To find the pressure for which the lattice parameter c of NiRuGe2 (Pmn2_1) equals 6.2310 Å within 0.0070 Å, we run a series of PBEsol calculations in VASP 6.6.1. Runs are only possible at the following settings: 0, 5, 10 and 15 GPa.

We start at 5 GPa, which gives 6.2850 Å. It is well established that pressure usually shortens the lattice parameters. With the current value too high, the sensible next choice is 15 GPa, and it yields 6.1900 Å. A linear estimate from the last two results puts the target near 10.7 GPa. We therefore run at 10 GPa, the closest available setting, and obtain 6.2341 Å. This meets the tolerance, and the search ends here, having taken three runs in total.